### Picking a crystal from crystals that contain vanadium to match a set volume per atom

I want to find, among 11 crystals that contain vanadium, one with a volume per atom of 16.6 Å³ within 0.5 Å³. Each candidate is calculated separately with PBE+rVV10L in VASP. The table lists the mean atomic mass, which I already have for all candidates.

\begin{tabular}{lrr}
\hline
candidate & structure & mean atomic mass (u) \\
\hline
VCoSi & half-Heusler & 46 \\
VC & WC type & 31 \\
TaVN2 & Pmm2 & 65 \\
V3Ge4Sn & P-43m & 70 \\
ZrV2 & cubic Laves & 64 \\
HfVMnOs & F-43m & 119 \\
ZrV & CsCl type & 71 \\
VWSi & half-Heusler & 88 \\
NbV2WGe8 & Pmmm & 80 \\
Nb2VCN2 & I4/mmm & 46 \\
HfVSe4 & P4/mmm & 91 \\
\hline
\end{tabular}

I choose using a trend from earlier results for crystals that contain vanadium: where the mean atomic mass is higher, the volume per atom is mostly larger as well. First I calculate Nb2VCN2: 10.4 Å³. The result is below the target. Next I try NbV2WGe8, whose mean atomic mass is higher (80 u), and obtain 15.4 Å³. A straight line through the last two results puts the target at a mean atomic mass of about 88 u. Of the crystals left, VWSi comes nearest (88 u), and it gives 17.0 Å³. With 17.0 Å³, VWSi is close enough to 16.6 Å³. The search took three runs.